**Which of the crystals of three elements reaches a given bulk modulus**

Among 8 crystals of three elements, we look for one with a bulk modulus of 35.30 GPa within 8.00 GPa, calculating the bulk modulus with PET-MAD-S 1.6 in UPET for one candidate at a time. Previous calculations already determine the mean nearest-neighbour distance for every candidate, which the table summarises.

```
candidate  structure  mean nearest-neighbour distance (Å)
SrHfCl2        P-3m1                                2.820
Na5Ag3Se4      P-43m                                2.834
TiMoN2          Imm2                                2.154
AlGa5As6        P31m                                2.455
Si12GeC3       I-4m2                                2.079
Si7Ge3Sn2         Cm                                2.423
SiGe5N8         R-3m                                1.900
Sc4AlN5         R-3m                                2.189
```

The choice follows a trend from earlier results for crystals of three elements: where the mean nearest-neighbour distance is larger, the bulk modulus is mostly lower. The first candidate is AlGa5As6, and its bulk modulus comes out as 65.66 GPa. The result is too high. A larger mean nearest-neighbour distance points to SrHfCl2, with 2.820 Å, and the calculation gives 44.66 GPa. The value exceeds the target, so we move to Na5Ag3Se4, whose mean nearest-neighbour distance of 2.834 Å is larger. It gives 35.53 GPa. This crystal meets the target of 35.30 GPa, and the search stops.